The question here is which of 11 crystals of four elements has a band gap of 5.22 eV, within 0.20 eV. The band gap is calculated with HSE06@PBE in GPAW, one candidate at a time. The geometries used here come from an earlier relaxation with PBE.

Below we list the mean atomic mass of all candidates, which is already known.

| candidate | structure | mean atomic mass (u) |
|---|---|---|
| ZnHgPb6Se8 | P2/m | 133.8 |
| Si2GeSnO8 | C2 | 31.3 |
| La3YAl4O12 | Im-3m | 40.3 |
| Zn2Ga3InO8 | Cm | 41.6 |
| YAlGa2N4 | Pm | 38.9 |
| Al3GaAs3P | Cm | 50.8 |
| CsRb2Sn3Br9 | P-3m1 | 91.9 |
| Li4Zn4AsP3 | P-43m | 38.1 |
| BaSrZr2O6 | Amm2 | 50.3 |
| Zn5Te2SeS2 | Imm2 | 72.5 |
| Ga2Tl2Te3Se | Pma2 | 126.2 |

For crystals of four elements, a higher mean atomic mass mostly goes with a smaller band gap, as earlier results show. We use this to choose among the candidates.

A first calculation for ZnHgPb6Se8 yields a band gap of 1.24 eV.

The value lies below the target, so the next candidate should have a lower mean atomic mass. We choose Zn2Ga3InO8 (41.6 u) and obtain 2.87 eV.

The result is too low. Following the rule of thumb, we pick Si2GeSnO8, which has a lower mean atomic mass of 31.3 u, and obtain 5.16 eV.

The result agrees with 5.22 eV within the tolerance, so this is the crystal that was sought.